### WMoSe3S (Pmn2_1): adjusting share of Se replaced by Te to reach a set lattice parameter c

Goal: a lattice parameter c of 5.7885 Å (within 0.0100 Å) for WMoSe3S (Pmn2_1), reached by changing the share of Se replaced by Te. Calculations were done with PET-OMAD-S+D3(BJ) in UPET. Calculations could be set up at 0, 33.3, 66.7, 83.3 and 100 % and at no other settings.

We started at 66.7 %, which gave 5.6675 Å. The value fell short of the target. To find the direction, we added a run at 83.3 % and obtained 5.7314 Å.

A linear estimate from the last two runs gave about 98 %. At 100 %, the nearest available setting, the result was 5.7881 Å. That result met the target of 5.7885 Å, and no further runs were made.

For reference, all runs are given below in the order in which they were performed.

| share replaced (%) | c (Å) |
|---|---|
| 66.7 | 5.6675 |
| 83.3 | 5.7314 |
| 100 | 5.7881 |